Here 13 crystals that contain tantalum are searched for a formation energy of −3.1397 eV/atom, within 0.1000 eV/atom. MACE-MPA-0 runs in MACE take them one after another. Known from earlier calculations, the mean nearest-neighbour distance values of the candidates are as follows.

| candidate | mean nearest-neighbour distance (Å) |
|---|---|
| Ta6WB7 (C2/m) | 2.277 |
| TaNbSi (P3m1) | 2.560 |
| Ta4Fe4BiSb3 (P-43m) | 2.557 |
| Hf2TaAlO8 (I-4) | 1.908 |
| HfTaO4 (I4_1/a) | 1.989 |
| Ta4PBr (P4mm) | 2.734 |
| Lu3TaO7 (C222_1) | 2.080 |
| ZrTa2Mo3C6 (P2/m) | 2.205 |
| K2TaNbO6 (C2) | 2.128 |
| Zr2HfTaNb4W4 (Pmm2) | 2.856 |
| TaNbCo5Ru (Pmm2) | 2.589 |
| ZrTaSi (Ima2) | 2.689 |
| Ta2Nb2C3 (R3m) | 2.197 |

For crystals that contain tantalum, a larger mean nearest-neighbour distance has mostly come with a higher formation energy in earlier results, and the choice uses this.

The first candidate is ZrTa2Mo3C6. Its formation energy comes out as −0.2952 eV/atom.

Above target, so Hf2TaAlO8 is chosen for its smaller mean nearest-neighbour distance of 1.908 Å. It yields −3.3653 eV/atom.

Joining the last two results by a straight line points to a mean nearest-neighbour distance of roughly 1.930 Å. HfTaO4 lies nearest with 1.989 Å and yields −3.1385 eV/atom.

The search ends here, after three runs. This crystal is the one sought.